### Matching a target transverse speed of sound within crystals that contain molybdenum

Among 12 crystals that contain molybdenum we look for a crystal whose transverse speed of sound is 5.720 km/s to within 0.080 km/s. Each candidate is calculated separately with PBEsol, using the unnamed plane-wave code.

Earlier calculations have already determined the volume per atom of each candidate. These values are listed here.

\begin{tabular}{lr}
\hline
candidate & volume per atom (Å³) \\
\hline
TaWMo2As4 (Pmm2) & 16.130 \\
Ti2RuMo (Heusler) & 14.649 \\
Nb3MoN4 (Pmm2) & 10.278 \\
Nb4MoC2N3 (P-6m2) & 10.664 \\
VMoGe4 (Cmme) & 14.566 \\
AlRu3Mo2 (P4/mmm) & 13.980 \\
CrMoCN (P-6m2) & 8.983 \\
TiMo6 (C2/m) & 15.308 \\
ZrNbMo2 (Heusler) & 17.043 \\
Nb5Mo3 (P4/mmm) & 16.585 \\
WMoSiGe (P3m1) & 15.067 \\
ZrMoN2 (P312) & 10.848 \\
\hline
\end{tabular}

For crystals that contain molybdenum, earlier results suggest that a larger volume per atom usually comes with a lower transverse speed of sound, so the choice follows that trend.

The first candidate is Ti2RuMo. Its transverse speed of sound comes out as 2.966 km/s. A candidate with a smaller volume per atom should bring the value up. The next one is CrMoCN, whose volume per atom is 8.983 Å³, and it gives 5.668 km/s. With a result this close to 5.720 km/s, this crystal is the one looked for, and the search is complete.